# The lattice parameter a of crystals with the half-Heusler structure: looking for a match

Using r2SCAN in VASP 6.6.1, we calculate the lattice parameter a of 11 crystals with the half-Heusler structure, one at a time, until we find one at 5.867 Å within 0.040 Å. The mean atomic mass of the candidates is already available and is listed here.

\begin{tabular}{lr}
\hline
candidate & mean atomic mass (u) \\
\hline
TmNiSb & 116.46 \\
HfPdSn & 134.54 \\
ZrAlAu & 105.06 \\
AlCoNi & 48.20 \\
LuAlAu & 132.97 \\
LiMgN & 15.08 \\
HfPtSi & 133.89 \\
InIrBi & 172.01 \\
HfPtSn & 164.09 \\
TaNiSi & 89.24 \\
HfPtGe & 148.73 \\
\hline
\end{tabular}

Earlier results for crystals with the half-Heusler structure show that those with a higher mean atomic mass mostly have a larger lattice parameter a as well. We use this to guide the choice among the candidates.

First up is HfPtSn. Its lattice parameter a is 6.338 Å. Too high. The next candidate should have a lower mean atomic mass, so we pick TmNiSb, with 116.46 u, and get 6.299 Å. The value lies above the target, so we turn to TaNiSi, whose mean atomic mass of 89.24 u is lower. It comes out at 5.631 Å. A linear estimate from the last two results suggests a mean atomic mass of roughly 98.86 u. ZrAlAu, with 105.06 u, is the nearest candidate left, and its result is 6.290 Å. At this point the search has run out of candidates. Based on what we have computed and on the rule we followed, a crystal with a mean atomic mass between 89.24 u and 105.06 u is what we need, yet no untried candidate has one. Of everything computed in four runs, TaNiSi came closest with 5.631 Å.